The aim is to find, among 14 films that contain silicon, one with a work function of 4.64 eV, within 0.05 eV. Candidates are calculated one by one with PBEsol in the unnamed code.

Earlier calculations give the mean nearest-neighbour distance of each candidate:

```json
[
  {"candidate": "Hf2Si(100)", "crystal structure": "I4/mcm", "film": "6.5 Å", "mean nearest-neighbour distance (Å)": 2.668},
  {"candidate": "ZrHf3Ta2Si4(100)", "crystal structure": "–", "film": "14 Å, Zr at the surface", "mean nearest-neighbour distance (Å)": 2.565},
  {"candidate": "Si5Ge4C(100)", "crystal structure": "Imm2", "film": "7.5 Å", "mean nearest-neighbour distance (Å)": 2.178},
  {"candidate": "ZrSi(001)", "crystal structure": "Pnma", "film": "7.9 Å", "mean nearest-neighbour distance (Å)": 2.550},
  {"candidate": "NiPdSiGe(001)", "crystal structure": "P2_1/m", "film": "6.0 Å", "mean nearest-neighbour distance (Å)": 2.336},
  {"candidate": "Rh2SiGe(010)", "crystal structure": "Pmc2_1", "film": "19.3 Å", "mean nearest-neighbour distance (Å)": 2.385},
  {"candidate": "W3Si5Ge(010)", "crystal structure": "Fmm2", "film": "6.8 Å", "mean nearest-neighbour distance (Å)": 2.522},
  {"candidate": "Si3GeSn2C4(11-20)", "crystal structure": "R3m", "film": "5.1 Å", "mean nearest-neighbour distance (Å)": 1.966},
  {"candidate": "Sc2AlSi2(100)", "crystal structure": "P4/mbm", "film": "9.8 Å", "mean nearest-neighbour distance (Å)": 2.543},
  {"candidate": "Co4SiGe3(010)", "crystal structure": "Cm", "film": "5.5 Å", "mean nearest-neighbour distance (Å)": 2.286},
  {"candidate": "TiSiGe(110)", "crystal structure": "F222", "film": "8.4 Å", "mean nearest-neighbour distance (Å)": 2.524},
  {"candidate": "HfTi2TaSi4(010)", "crystal structure": "–", "film": "10 Å, Hf at the surface", "mean nearest-neighbour distance (Å)": 2.475},
  {"candidate": "ZrNi2Si2(100)", "crystal structure": "I4/mmm", "film": "7.5 Å", "mean nearest-neighbour distance (Å)": 2.338},
  {"candidate": "Nb2VSi6(001)", "crystal structure": "C222", "film": "13.0 Å", "mean nearest-neighbour distance (Å)": 2.519}
]
```

Among films that contain silicon, earlier results link a larger mean nearest-neighbour distance to a smaller work function in most cases. The search uses this. First calculated is Si3GeSn2C4(11-20): 4.77 eV. The value exceeds the target, which points to a larger mean nearest-neighbour distance. Si5Ge4C(100), with 2.178 Å, gives 4.78 eV. Contrary to the rule, the result for Si5Ge4C(100) is further from the target. Other factors besides the mean nearest-neighbour distance play a part, and the search proceeds. Since the result lies above the target, Co4SiGe3(010) comes next, with a larger mean nearest-neighbour distance of 2.286 Å. Its value is 4.82 eV. The value of Co4SiGe3(010) went the wrong way, so the mean nearest-neighbour distance does not settle the result on its own. The search continues. A larger mean nearest-neighbour distance should lower the result, so ZrNi2Si2(100) (2.338 Å) follows and gives 4.64 eV. This crystal fits the target, and no further candidates are needed.